# Finding the strain along [010] under uniaxial stress at which MgGeO3 (Cmcm) reaches a target minimum direct gap

This part of the report searches for the strain along [010] under uniaxial stress that gives MgGeO3 (Cmcm) a minimum direct gap of 4.61 eV, within 0.01 eV, based on calculations with HSE06 in the unnamed plane-wave code. All calculations were done on structures that had previously been relaxed with r2SCAN. Only the settings 0, +0.75, +1.5 and +2.25 % were available for the runs.

At +1.5 %, the first calculation gives 4.66 eV. This value is higher than the target, and to find out which way to go a second run was made at +2.25 %, which gives 4.61 eV. This meets the target of 4.61 eV within the tolerance, which brought the search to an end.